Biaxial strain in the (001) plane as a control on the density of FeNi (P4/mmm)

Calculations with PBE in SIESTA serve to locate the biaxial strain in the (001) plane at which FeNi (P4/mmm) reaches a density of 8.480 g/cm³, within 0.008 g/cm³. The available settings were limited to -1, -0.5, 0, +0.5 and +1 %.

The search begins at 0 %, with a result of 8.397 g/cm³. So far the result is too low, and because stretching a crystal usually lowers its density, the search moves to −0.5 %. There the calculation gives 8.439 g/cm³. According to a straight line through the two latest runs, the target should be met near −0.99 %. The nearest setting, −1 %, gives 8.485 g/cm³. With this value inside the tolerance, the search stops after three runs.